Target mean nearest-neighbour distance for RuMoN2 (R-3m): scan of pressure

At which pressure does the mean nearest-neighbour distance of RuMoN2 (R-3m) reach 2.127 Å within 0.001 Å? Determined by calculations with PBEsol in VASP 6.6.1. Of all settings, only 0, 2, 4, 6 and 8 GPa can be used for runs.

Run 1 at 4 GPa: 2.119 Å. 2 GPa comes next, because the value is too low and pressure usually brings the atoms closer together. It yields 2.123 Å. A straight line through the last two results points to about 0.0 GPa. The nearest setting, 0 GPa, gives 2.127 Å. That matches 2.127 Å within tolerance, and the search stops here, after three runs.